Using MACE-MPA-0 in MACE, we will search for the thickness of a film with (10-10) faces at which the mean nearest-neighbour distance of Pb (hcp) comes to 3.466 Å, allowing a deviation of 0.002 Å. Keep in mind that runs can only be done at the following settings: 9, 12, 14.9 and 17.9 Å.

Starting at 9 Å, the result is 3.423 Å. At this point the search has one direction open: the first run used an end setting and its value was too low. So 14.9 Å is next, and it gives 3.458 Å.

We are moving the right way but have not arrived. A run further on, at 17.9 Å, gives 3.465 Å. With 3.465 Å at 17.9 Å, we have reached the target. The search took three runs.